The pressure at which SiGe7 (Cm) attains a density of 5.192 g/cm³, within 0.010 g/cm³, is sought through calculations with r2SCAN in GPAW. The computed data cover only the settings 0, 1, 2 and 4 GPa.

Initially, at 0 GPa, the value is 4.947 g/cm³. It is known that pressure raises the density. As the value obtained so far is too low, 2 GPa is chosen next and yields 5.072 g/cm³. By a straight line through the two latest runs, the target lies at about 3.9 GPa, so 4 GPa is next, giving 5.188 g/cm³. The result matches the target of 5.192 g/cm³ within the tolerance, so the search ends after three runs.